Matching a target effective hole mass within a set of crystals that contain tellurium

Which of 11 crystals that contain tellurium has an effective hole mass of 0.409 mₑ, to within 0.040 mₑ? To answer this, candidates are calculated one after another with r2SCAN in VASP.

The minimum direct gap of each candidate is known from earlier calculations and is listed below.

| candidate | minimum direct gap (eV) |
|---|---|
| Cd5Te4S (R3m) | 0.719 |
| Cd5HgTe6 (Cm) | 0.828 |
| K2TeCl6 (P2_1/c) | 3.166 |
| Al2GaIn5Te8 (C2) | 1.010 |
| Cd3TeSeS (Imm2) | 0.948 |
| Ca2GaCuTe4 (I-42m) | 1.177 |
| CdPbTeSe (Pmm2) | 1.674 |
| Mg3Zn2CdTe6 (Pm) | 1.776 |
| Sn4Te2SeS (Pm) | 1.033 |
| GaInTeSe (Ima2) | 0.751 |
| NaGaTe2 (I-42d) | 1.965 |

Earlier results for crystals that contain tellurium show that those with a larger minimum direct gap mostly have a larger effective hole mass. This guides the choice of candidates.

Starting with Mg3Zn2CdTe6, one obtains an effective hole mass of 0.335 mₑ. This is too low, so a crystal with a larger minimum direct gap is taken next. The choice is NaGaTe2, with a minimum direct gap of 1.965 eV, and it gives 0.425 mₑ. For NaGaTe2 the result is 0.425 mₑ, sufficiently close to 0.409 mₑ, and the search concludes after two runs.